Calculations with rigid-ion Morse, performed in LAMMPS, are used to determine the biaxial strain in the (010) plane at which the mean nearest-neighbour distance of Mg2Zn3O5 (Imm2) equals 1.976 Å to within 0.002 Å. Calculations are available only at the following settings: -3, -1.5, 0, +1.5 and +3 %.

At 0 %, the initial calculation yields 1.967 Å.

The result up to this point is too low. Given that stretching a crystal usually moves its atoms apart, the setting +3 % is examined next. It gives 1.983 Å.

The last two results, joined by a straight line, point to about +1.7 %. Calculation at the nearest available setting, +1.5 %, returns 1.975 Å.

The result lies within the tolerance, so the search is concluded.